### Finding the strain along [110] under uniaxial stress that gives AgSbSe2 (P4/mmm) a chosen mean nearest-neighbour distance

Calculations with LDA in SIESTA 5.4.2 are used to find the strain along [110] under uniaxial stress at which the mean nearest-neighbour distance of AgSbSe2 (P4/mmm) comes to 2.7790 Å, within 0.0006 Å. Calculations can be run only at the settings -0.75, 0, +0.75 and +1.5 %, so the answer has to be taken from among these values.

A first run is made at 0 %. It gives 2.7862 Å.

With the result too high and only one point so far, a second run at +0.75 % is needed. It yields 2.7827 Å.

A straight line through the last two runs reaches the target at about +1.54 %. The nearest available setting is +1.5 %, which gives 2.7793 Å.

The target of 2.7790 Å is met at +1.5 %, with a value of 2.7793 Å, after three runs.

The table below lists every run described above, in the order in which it was made.

```
strain (%)	mean nearest-neighbour distance (Å)
0	2.7862
0.75	2.7827
1.5	2.7793
```